### Which of the crystals of space group P-3m1 has the wanted minimum direct gap

Here, 15 crystals of space group P-3m1 are candidates, and the task is to find one whose minimum direct gap is 2.502 eV, within 0.100 eV. Minimum direct gap is calculated for each in turn with PBEsol in VASP 6.6.1. Values of the formation energy from earlier calculations are collected below for all candidates.

| candidate | formation energy (eV/atom) |
|---|---|
| Cs2ScCuCl6 | −1.84 |
| YInN2 | −0.87 |
| ZrTi2O6 | −3.10 |
| LuScO3 | −3.64 |
| RbAu3Se2 | −0.37 |
| Na2PtF6 | −2.02 |
| CsNaSeO4 | −1.38 |
| CsAu3Se2 | −0.40 |
| Cs2TiF6 | −3.31 |
| Sc2CF2 | −2.49 |
| Ca3HfTi2O9 | −3.26 |
| NaLi2LaBi2 | −0.73 |
| KAu3Se2 | −0.35 |
| CaCd2As2 | −0.58 |
| Li2AuCl3 | −1.13 |

In earlier results for crystals of space group P-3m1, crystals with a higher formation energy mostly show a smaller minimum direct gap, and the candidates are chosen accordingly.

Starting with Li2AuCl3, the minimum direct gap comes out as 1.855 eV.

Since the result is too low, Cs2ScCuCl6 is chosen for its lower formation energy (−1.84 eV/atom). It gives 1.750 eV.

Cs2ScCuCl6 moved the result away from the target. Formation energy is evidently not the only factor, and the search continues. Sc2CF2 follows, as its formation energy of −2.49 eV/atom is lower and the last result was too low. The result is 1.335 eV.

Against the rule of thumb, Sc2CF2 lies further from the target, which shows that formation energy alone does not decide. The search continues. LuScO3 follows, as its formation energy of −3.64 eV/atom is lower and the last result was too low. The result is 4.044 eV.

The last two results, joined by a straight line, suggest a formation energy near −2.99 eV/atom. Next is ZrTi2O6 (−3.10 eV/atom), the closest remaining, with 1.754 eV.

A straight line through the last two results puts the target at a formation energy of about −3.28 eV/atom. Of those left, Ca3HfTi2O9 comes nearest (−3.26 eV/atom), and it gives 2.465 eV.

The search is complete, since this crystal's result is within the tolerance.